### Search over biaxial strain in the (001) plane for a chosen density of CaSi (Cmcm)

At which biaxial strain in the (001) plane does the density of CaSi (Cmcm) come to 2.408 g/cm³, within 0.006 g/cm³? The search answers this with optB86b-vdW calculations in VASP. Calculations are available only at -0.8, 0, +0.8 and +1.6 %.

Run 1 is at 0 % and gives 2.426 g/cm³. A result that is too high calls for a change of setting. The change is chosen because stretching a crystal usually lowers its density. +1.6 % is taken next. It yields 2.366 g/cm³. A straight line through the last two runs reaches the target at about +0.48 %. The nearest available setting is +0.8 %. It gives 2.396 g/cm³. The search ends without a match. The results for the adjacent settings 0 % and +0.8 % bracket the target of 2.408 g/cm³. Both miss the tolerance. The nearer result is 2.396 g/cm³, from +0.8 %. A straight line between them crosses the target at about +0.48 %.